We determine the pressure at which the band gap of AlGa2AsP2 (P3m1) reaches 1.390 eV to within 0.007 eV, using PBEsol calculations in Quantum ESPRESSO 7.5. Runs are available exclusively at 0, 2, 4 and 6 GPa, and no intermediate settings were examined.

An initial run at 2 GPa yields 1.338 eV.
With the result too low and only one point available, the trend cannot be inferred, so we also calculate at 4 GPa, obtaining 1.290 eV.
A linear estimate based on the last two runs places the target near -0.2 GPa. The closest setting available is 0 GPa, which yields 1.390 eV.
As this matches 1.390 eV within the tolerance, the procedure is complete after three runs.